**A crystal with the wanted band gap among crystals of space group I-4m2**

The question was which of 10 crystals of space group I-4m2 has a band gap of 2.89 eV, within 0.10 eV. I calculated the band gap one candidate at a time with revPBE in ABINIT 10.8.3. All structures had been relaxed beforehand with PBEsol. Below is the mean atomic mass of each candidate, which was known beforehand.

```
candidate  mean atomic mass (u)
PdSi                         67
Al5SbAs4                     56
MgHg4Te5                    146
PtSi                        112
MgHg4S5                      99
Zn4CdS5                      53
MgHg4Se5                    122
Mg4CdS5                      37
SiSn                         73
Be4CdS5                      31
```

To choose, I relied on what earlier results show for crystals of space group I-4m2: where the mean atomic mass is higher, the band gap is mostly smaller.

I started with MgHg4S5, which gave 0.21 eV. With the result too low, Mg4CdS5 came next because of its lower mean atomic mass (37 u). It gave 2.88 eV. Since this is within the tolerance, this crystal is the answer, found after two runs.